Finding the biaxial strain in its plane at which InS (single layer) reaches a target minimum direct gap

The task is to find the biaxial strain in its plane at which InS (single layer) has a minimum direct gap of 2.952 eV, to within 0.010 eV. Each run uses HSE06@PBE in GPAW. The geometries are those obtained by relaxing each crystal with r2SCAN. Runs can only be done at -1, -0.5, 0, +0.5 and +1 %. Nothing in between is available.

Starting at -1 %, the calculation returns 3.057 eV.

With the first run at an extreme setting giving too high a value, there was only one way to go, and 0 % was run next, giving 2.957 eV. This meets the tolerance, which ends the search after two runs.